## Matching a wanted bulk modulus within crystals of two elements

This search looks among 8 crystals of two elements for one whose bulk modulus is 52 GPa within 4 GPa, calculating candidates one by one with PET-OMat-S in UPET.

The candidates and their volumes per atom, known from earlier calculations, are listed below.

```
candidate,volume per atom (Å³)
SiSn (I2_12_12_1),27.553
TiH2 (I4/mmm),7.187
MnCo2 (Fmmm),11.270
Cr6C5 (C2/m),9.280
Ge3Pb (P-4m2),28.549
Ag3Sb (Cu3Au type),19.718
FeRu (Fd-3m),12.906
Fe3Ge (Cu3Au type),11.992
```

Among crystals of two elements, a larger volume per atom has mostly gone with a lower bulk modulus in earlier results, which helped direct the search.

The first calculation, for MnCo2, yields 123 GPa.

This is too high, so a crystal with a larger volume per atom comes next: Ag3Sb, whose volume per atom is 19.718 Å³. It gives 77 GPa.

The result is above the target, so SiSn, with a larger volume per atom of 27.553 Å³, is calculated next and gives 53 GPa.

Since this result lies within the tolerance, the crystal is the one sought, and no further candidates were needed.